The question is which of 8 sheets that contain bismuth has an ionisation energy of 5.199 eV, within 0.040 eV. The ionisation energy is calculated with r2SCAN+D3(BJ) in GPAW, one candidate after the other. The structures used here come from an earlier relaxation with PBE+D3(BJ). For each candidate, the band gap is known from earlier calculations. The table shows these values.

\begin{tabular}{lrr}
\hline
candidate & form & band gap (eV) \\
\hline
BiSbTeSe2 & parallel, Se over Te & 0.793 \\
Bi2Te2Se & 2 layers & 0.710 \\
Bi2Te3 & 2 layers & 0.766 \\
BiI3 & 3 layers & 2.749 \\
CaBiS2F & single layer & 0.962 \\
Bi2Se3 & 2 layers & 0.727 \\
Bi3SbTe6 & single layer & 1.210 \\
Bi2TeSe2 & single layer & 1.519 \\
\hline
\end{tabular}

For sheets that contain bismuth, earlier results link the two properties. Those with a larger band gap mostly have a higher ionisation energy. The next candidate is chosen on this basis.

The first candidate is Bi2Se3. Its ionisation energy comes out as 5.756 eV.

The result is above the target. Next is Bi2Te2Se, whose band gap is smaller, at 0.710 eV. It gives 5.220 eV.

The search is complete. This is the crystal it was looking for.